## Which crystal to pick among crystals of two elements for a target shear modulus

We looked for a crystal among 11 crystals of two elements whose shear modulus is 18.26 GPa, within 2.00 GPa, calculating one candidate at a time using SevenNet-0 in SevenNet. Below, each candidate is listed with its mean nearest-neighbour distance as found in earlier calculations.

\begin{tabular}{lrr}
\hline
candidate & structure & mean nearest-neighbour distance (Å) \\
\hline
Co5Pd3 & Amm2 & 2.5026 \\
TaAg4 & I4/m & 2.8934 \\
Fe5Ni & Cmmm & 2.4466 \\
GaAs & wurtzite & 2.4908 \\
NbO2 & rutile & 2.0286 \\
Mg3In & Cu3Au type & 3.1846 \\
Li3Cu & Cu3Au type & 2.7796 \\
ZnTe & zinc blende & 2.6779 \\
AlSb & wurtzite & 2.6974 \\
MnPd3 & Cu3Au type & 2.7817 \\
ScIn3 & Cu3Au type & 3.2109 \\
\hline
\end{tabular}

For crystals of two elements, previous calculations suggest a simple rule: where the mean nearest-neighbour distance is larger, the shear modulus is mostly lower. The next candidate is picked accordingly.

A first calculation for Mg3In yields a shear modulus of 7.02 GPa.

The result lies below the target. We therefore moved to a smaller mean nearest-neighbour distance and tried TaAg4 (2.8934 Å), which gives 19.54 GPa.

That matches the target of 18.26 GPa, and the search ends with this crystal.